Which of 11 crystals that contain zinc has a density of 8.523 g/cm³, within 0.200 g/cm³? We calculate the density one candidate at a time with PBE in the unnamed plane-wave code. Below is the mean atomic mass for all candidates, known before the search starts.

\begin{tabular}{lrr}
\hline
candidate & structure & mean atomic mass (u) \\
\hline
ZnO & P1 & 40.7 \\
Mg2Zn3O & P6/mmm & 43.5 \\
Zn4SO3 & P-4m2 & 42.7 \\
Zn6O & I4/mmm & 58.3 \\
Zn9BeCd2S12 & Cm & 50.3 \\
Zn2Ga2O3 & P-3m1 & 45.5 \\
Zn2Bi & P6/mmm & 113.2 \\
Zn3S5 & C2 & 44.6 \\
MgZn2TeSe2 & P-6m2 & 73.4 \\
Zn3BeTe4 & Pmn2\_1 & 89.4 \\
ZnAu & P2\_13 & 131.2 \\
\hline
\end{tabular}

Earlier results for crystals that contain zinc show that those with a higher mean atomic mass mostly have a higher density, which helps choose where to look next.

1. To start, we calculate Zn4SO3 and get 5.070 g/cm³.
2. That is too low, so a crystal with a higher mean atomic mass is next: Zn3BeTe4, whose mean atomic mass is 89.4 u. It gives 5.375 g/cm³.
3. Below the target. ZnAu has a higher mean atomic mass, 131.2 u, and gives 13.230 g/cm³.
4. Drawing a straight line through the last two points, the target should sit at a mean atomic mass near 106.2 u. The closest remaining candidate is Zn2Bi at 113.2 u, which gives 8.556 g/cm³.

That fits the target of 8.523 g/cm³, so this crystal is the answer.